The search covers 12 point defects in crystals that contain antimony, with the goal of a change in volume per atom of 1.983 % to within 0.300 %. Candidates are calculated one by one with PBE as implemented in ABINIT.

The following table summarizes the distance to the site's neighbours of the candidates, as obtained in earlier calculations.

| candidate | crystal structure | defect | mean distance to neighbours (Å) |
|---|---|---|---|
| GaInSb2 | P3m1 | 25% Te | 2.8243 |
| GaSb | zinc blende | 25% Si | 2.6817 |
| InSb | wurtzite | 25% Te | 2.9640 |
| In2SbP | R3m | 25% S | 2.7464 |
| AlGa3Sb3P | Cm | 16.7% Ge | 2.6622 |
| In2SbAs | P3m1 | 25% Zn | 2.6227 |
| In4SbP2N | Pmm2 | 25% Sn | 2.3145 |
| Al3SbAs2 | P3m1 | 16.7% Be | 2.3809 |
| Ga8Sb3As2P3 | Pm | Sn-doped, cell of 32 atoms | 2.6433 |
| AlB2SbP2 | P3m1 | Si-doped, cell of 24 atoms | 2.0556 |
| AlSb | I-4m2 | 25% Sn, −1.5% biaxial strain in the (001) plane | 2.9024 |
| In4SbAsP2 | R3m | 25% Sn | 2.7191 |

The choice is guided by earlier results for point defects in crystals that contain antimony, in which a larger distance to the site's neighbours was mostly accompanied by a larger change in volume per atom.

1. The first calculation is made for InSb with 25% Te and yields 4.161 %.
2. Because the last result is too high, the search moves to a crystal with a smaller distance to the site's neighbours, namely GaInSb2 with 25% Te (2.8243 Å). The result is 3.442 %.
3. The last two results, joined by a straight line, indicate a distance to the site's neighbours of about 2.5408 Å. The next candidate is therefore In2SbAs with 25% Zn, whose distance to the site's neighbours of 2.6227 Å is closest, and the calculation gives −6.680 %.
4. A linear estimate from the last two results suggests a distance to the site's neighbours of roughly 2.7952 Å. The closest remaining candidate is In2SbP with 25% S (2.7464 Å), which yields 2.062 %.

This is close enough to the target of 1.983 %, and the search among the crystals ends here.